The change in volume per atom was to come to 2.1 %, within 0.1 %, for one of 8 molybdenum-doped crystals. The candidates were calculated singly with SevenNet-0+D3(BJ) in SevenNet. Values of the distance to the site's neighbours from earlier calculations are given below for all candidates.

```
candidate   crystal structure                      defect  mean distance to neighbours (Å)
TaNb2N3                    Cm  Mo-doped, cell of 36 atoms                           2.2607
NaLiNbSbO6                 R3  Mo-doped, cell of 40 atoms                           1.9864
CdSb2O6                 P-31m  Mo-doped, cell of 27 atoms                           1.9914
Sc2AlInO6                  R3  Mo-doped, cell of 40 atoms                           2.1680
BaTiO3                   Amm2  Mo-doped, cell of 40 atoms                           2.0763
Na3VO4                  I-42m  Mo-doped, cell of 32 atoms                           1.8426
Li2TaNbO6                  R3  Mo-doped, cell of 40 atoms                           1.9909
LiTaO3                    R3c  Mo-doped, cell of 40 atoms                           1.9834
```

The candidates were ordered using earlier results for molybdenum-doped crystals: in those, a larger distance to the site's neighbours mostly meant a smaller change in volume per atom.

Mo-doped BaTiO3 came first and gave a change in volume per atom of 0.9 %.

Since the value fell short of the target, Mo-doped Na3VO4, with its smaller distance to the site's neighbours of 1.8426 Å, was taken next, giving 2.1 %.

This was the crystal that was sought, and the search stopped after two runs.